Biaxial strain in the (11-20) plane required for a target mean nearest-neighbour distance of Si3N4 (P31c)

Calculations with PBEsol in VASP determine the biaxial strain in the (11-20) plane at which the mean nearest-neighbour distance of Si3N4 (P31c) comes to 1.7207 Å, within 0.0006 Å. Calculations are available only at -1.5, -1, -0.5 and 0 %.

The search begins at -0.5 %, giving 1.7282 Å. The current value is too high. It is known that stretching a crystal usually moves its atoms apart, so the search moves to -1.5 % and obtains 1.7205 Å. The target 1.7207 Å is met within the tolerance, which ends the search after two runs. Exactly 1.7207 Å lies at about -1.474 %, by interpolation between runs.